The goal is a crystal with a band gap of 1.236 eV. A deviation of up to 0.050 eV is accepted. There are 8 crystals of space group P3m1 that contain phosphorus to choose from. We calculate them one by one with WC in FLEUR MaX-R8.1. The geometries come from an earlier relaxation with PBEsol. The known mean atomic mass of the candidates is as follows.

| candidate | mean atomic mass (u) |
|---|---|
| Ga3AsP2 | 57.7 |
| Al3As2P | 43.6 |
| In3As2P | 87.5 |
| Al2InP3 | 43.6 |
| Ga2In2As3P | 78.1 |
| GaBP2 | 35.6 |
| Ga3As2P | 65.0 |
| GaInAsP | 72.6 |

In earlier results for crystals of space group P3m1 that contain phosphorus, the mean atomic mass and the band gap mostly move in opposite directions. A higher mean atomic mass thus points to a smaller band gap. This guides the choice.

The search begins with In3As2P, which gives a band gap of 0.000 eV.

Too low. The next candidate should have a lower mean atomic mass. Al3As2P, at 43.6 u, gives 1.246 eV.

This is the crystal that was sought.